Mean nearest-neighbour distance of ZnSe (zinc blende) as a function of pressure

The aim is to establish the pressure for which the mean nearest-neighbour distance of ZnSe (zinc blende) lies within 0.001 Å of 2.493 Å. To this end, runs at several settings were made with optB88-vdW in CP2K. It should be understood that results can be obtained solely at 0, 0.5, 1 and 2 GPa.

The search begins at 2 GPa, where the value obtained is 2.465 Å. The next run uses 0.5 GPa and gives 2.485 Å. This setting was chosen because the value so far was too low, and pressure usually brings the atoms closer together.

Drawing a straight line through the two most recent results, one expects the target at roughly -0.10 GPa. At 0 GPa, the nearest setting to this, the value is 2.492 Å. It agrees with the target of 2.493 Å within the tolerance, which concludes the search.